Search over pressure for a target lattice parameter c of CuH4C5SN3 (P2_1)

It is to be determined at which pressure the lattice parameter c of CuH4C5SN3 (P2_1) is 8.039 Å, with a tolerance of 0.050 Å. PBE+D3(BJ) calculations in VASP are used for this. Calculations can be carried out only at the following settings: 0, 2, 4 and 6 GPa.

A first run was made at 0 GPa, giving 8.161 Å. It is known that pressure usually shortens the lattice parameters. As the current value is too high, 4 GPa is chosen for the next run, and a value of 7.800 Å is obtained. The linear estimate based on the last two runs is about 1.4 GPa. Since 2 GPa is the nearest available setting, it was chosen, giving 7.927 Å. The target of 8.039 Å lies between the results for 0 GPa and 2 GPa, which are neighbouring settings, but neither result is within the tolerance. The closest result, 7.927 Å, is obtained with 2 GPa. A straight line between the two results reaches the target at about 1.0 GPa.